Target: a volume per atom of 14.986 Å³ for Zr5TaC4 (P3m1), within 0.020 Å³. The pressure is varied in PBE runs with VASP 6.6.1. The only available settings are 0, 1.5, 3 and 4.5 GPa.

First run at 0 GPa: 15.475 Å³.

The value so far is too high. Since pressure lowers the volume per atom, the next run uses 1.5 GPa, which gives 15.308 Å³.

The linear estimate from the last two runs is about 4.4 GPa, so the next run is at 4.5 GPa, the nearest setting: 14.997 Å³.

This meets the target of 14.986 Å³ within tolerance, and no further runs are needed.